### Finding a crystal with a given minimum direct gap among crystals of three elements

Which of 16 crystals of three elements has a minimum direct gap of 1.07 eV, within 0.08 eV? We calculate the minimum direct gap one candidate at a time with rev-vdW-DF2 in CP2K. Known values of mean atomic mass for all candidates:

| candidate | mean atomic mass (u) |
|---|---|
| ZrHf2Se6 (P-3m1) | 102.4 |
| AlInAs2 (P-4m2) | 72.9 |
| LiBS2 (I-42d) | 20.5 |
| SrTiO3 (Amm2) | 36.7 |
| KSnAs (P6_3mc) | 77.6 |
| Mo4Se5S3 (P3m1) | 72.9 |
| BaTiO3 (P4mm) | 46.6 |
| B3Sb2As (Imm2) | 58.5 |
| Pb5Te2Se3 (R-3m) | 152.8 |
| AlAgTe2 (I-42d) | 97.5 |
| Ba2CdS3 (Pnma) | 80.5 |
| MgSiP2 (I-42d) | 28.6 |
| Sr2ZnP2 (I4/mmm) | 60.5 |
| CuBS2 (I-42d) | 34.6 |
| Ca3Te2Se (P-6m2) | 75.7 |
| Ge2TeSe (P2_1/m) | 88.0 |

For crystals of three elements, earlier results mostly pair a higher mean atomic mass with a smaller minimum direct gap. Candidates are picked with this in mind.

First up is BaTiO3: 2.24 eV. Too high. Moving to a higher mean atomic mass, we try AlAgTe2 (97.5 u) and get 1.02 eV. Here the search ends, since this is the crystal that was looked for.